Calculations with PBEsol, performed in Quantum ESPRESSO for one candidate at a time, are used to find which of 8 crystals of space group P6_3/mmc that contain nitrogen has a net spin moment per atom of 0.31 μB to within 0.01 μB. The table below lists the volume per atom of the candidates, taken from earlier calculations.

```
candidate  volume per atom (Å³)
MgVN2                     8.973
Zr2CrN                   15.153
MnBeN2                    7.027
Ti4CrN3                  10.773
Cr4AlN3                   9.653
Zr2VN                    15.472
CrMo2N                   12.156
VBeN2                     7.459
```

Since earlier results for crystals of space group P6_3/mmc that contain nitrogen show a larger net spin moment per atom mostly where the volume per atom is larger, the candidates are chosen with this in view.

CrMo2N is calculated first. Its net spin moment per atom is 0.33 μB. Since the result is too high, the search moves to a smaller volume per atom. The candidate Ti4CrN3, whose volume per atom is 10.773 Å³, gives 0.30 μB. This crystal therefore meets the target of 0.31 μB, and the search concludes after two runs.